We determine the thickness of a film with (11-20) faces for which the mean nearest-neighbour distance of ScInN2 (P3m1) comes to 2.0690 Å, within 0.0030 Å, by a sequence of calculations with PBE in the unnamed plane-wave code. At settings other than 3.6, 5.3, 7.1 and 8.9 Å, no runs could be done.

The search begins at 3.6 Å, where the result is 2.0289 Å.
Since the search began at an end of the range and the result there is too low, only one side of the range is left to examine. The calculation at 5.3 Å gives 2.0616 Å.
The last step went in the right direction but not far enough. The next run is at 7.1 Å, further along, and gives 2.0688 Å.
The result therefore agrees with the target of 2.0690 Å within the tolerance, and no further run is needed.